Calculations with TPSS in VASP are used to search 12 crystals that contain germanium for one with a minimum direct gap of 1.962 eV, within 0.100 eV. Only one candidate is calculated at a time. Before the values were computed, the structures were relaxed with rev-vdW-DF2.

Values of mean atomic mass, already available for all candidates, are listed here.

| candidate | mean atomic mass (u) |
|---|---|
| GeBiSb3Te7 (P3m1) | 128.3 |
| GeS (Cmcm) | 52.3 |
| MgHf2GeO6 (R3) | 55.0 |
| GeSnSeS (Pmc2_1) | 75.6 |
| Ge2Sb2Te5 (P-3m1) | 114.1 |
| GeS (Pnma) | 52.3 |
| GeSn3O4 (I4mm) | 61.6 |
| Ge2BiSb3S8 (R3m) | 69.7 |
| MgSi2GeO6 (R3) | 24.9 |
| GeS (wurtzite) | 52.3 |
| YGeSb3Te7 (P3m1) | 118.3 |
| MgGeSn2O6 (R3) | 43.0 |

For crystals that contain germanium, earlier results indicate that the minimum direct gap is mostly smaller where the mean atomic mass is higher. This trend is used in choosing the next candidate.

The search is begun with MgHf2GeO6, for which 2.992 eV is obtained. A value above the target calls for a crystal with a higher mean atomic mass. The choice falls on GeSnSeS (75.6 u), which yields 0.866 eV. A straight-line estimate gives a mean atomic mass of approximately 65.0 u for the target. Of the candidates left, GeSn3O4 lies nearest, at 61.6 u, and a value of 1.751 eV is found. On the basis of the results obtained and the rule used to guide the search, the required crystal is expected to have a mean atomic mass between 55.0 u and 61.6 u. None of the candidates not yet calculated falls within this interval. The closest value found is that of GeSn3O4, 1.751 eV, and the search is therefore ended after three runs.